Which of 14 crystals of space group Imm2 that contain phosphorus reaches a formation energy of -0.13 eV/atom, within 0.02 eV/atom? We answer by computing candidates in turn with PBE in SIESTA 5.4.2. Known values of the volume per atom, from earlier calculations, are listed for each candidate in the table.

| candidate | volume per atom (Å³) |
|---|---|
| Al2GaAs2P | 23.022 |
| In3Sb2P | 33.256 |
| NbVAsP | 15.748 |
| Al5SbP4 | 22.748 |
| Al5AsP4 | 21.595 |
| Al2SbAs2P | 26.325 |
| In5AsP4 | 27.380 |
| Al2InAs2P | 24.740 |
| AlGa2As2P | 23.106 |
| Al2GaAsP2 | 22.082 |
| TaCrP2 | 14.405 |
| Ga5AsP4 | 21.769 |
| Ga3AsP2 | 22.254 |
| Ga3Sb2P | 27.023 |

Previous results on crystals of space group Imm2 that contain phosphorus indicate that the formation energy is mostly higher where the volume per atom is larger. The search relies on this trend.

We start with Al2GaAsP2, which gives -0.53 eV/atom. The result undershoots. A larger volume per atom should help, so we take In3Sb2P (33.256 Å³). It returns -0.14 eV/atom. This crystal is therefore the one sought, and the search ends.